Worked solution: matching the mean nearest-neighbour distance of Hf2Sn2Se3S5 (Cm) by choice of shear strain between [010] and [100]

Question: for which shear strain between [010] and [100] is the mean nearest-neighbour distance of Hf2Sn2Se3S5 (Cm) equal to 2.5693 Å, within 0.0007 Å? I settle it with calculations at the PBE+D3(BJ) level in GPAW 26.7.0. I can only carry out calculations at 0, +1.5, +3 and +4.5 % and at no other setting.

My first calculation is at 0 %, and the result is 2.5823 Å. Starting from the extreme setting gave a value that is too high, so I move inward to +1.5 %. The result is 2.5785 Å.

I draw a straight line through the last two results. It meets the target near +5.1 %, so I run at +4.5 %, the closest setting, and get 2.5691 Å. The result lies within the tolerance, and I end the search.

I collect all of these runs in the following table, in the order in which I made them.

```
strain (%)  mean nearest-neighbour distance (Å)
0                                        2.5823
1.5                                      2.5785
4.5                                      2.5691
```